Using PET-OMat-S in UPET, we calculate the elastic constant C13 of 9 crystals of space group P6_3mc one by one until one comes within 1.0 GPa of 17.7 GPa.

Earlier calculations give the mean nearest-neighbour distance for each candidate:

| candidate | mean nearest-neighbour distance (Å) |
|---|---|
| ZrNiGe | 2.52 |
| Al4AsP3 | 2.40 |
| Ga2InAs3 | 2.52 |
| GeSn2C | 2.35 |
| HgZnTe2 | 2.73 |
| Cs6ZnSe4 | 3.15 |
| LiCdSb | 2.89 |
| Ga2InP3 | 2.42 |
| GePb3C2 | 2.41 |

In earlier results for crystals of space group P6_3mc, the crystals with a lower elastic constant C13 were mostly the ones with a larger mean nearest-neighbour distance, so we use the mean nearest-neighbour distance to guide the search. Our first calculation is for GePb3C2. The result is 45.7 GPa. The result is above the target, so we move to a larger mean nearest-neighbour distance and try HgZnTe2, at 2.73 Å. It gives 23.3 GPa. A linear estimate based on the last two results lands at a mean nearest-neighbour distance of about 2.81 Å. The nearest remaining candidate, LiCdSb (2.89 Å), gives 7.8 GPa. We stopped here without a match. Going by the results so far and the rule we searched with, the crystal we want should have a mean nearest-neighbour distance between 2.73 Å and 2.89 Å, but none of the untried candidates falls in that range. The closest we got was HgZnTe2, at 23.3 GPa.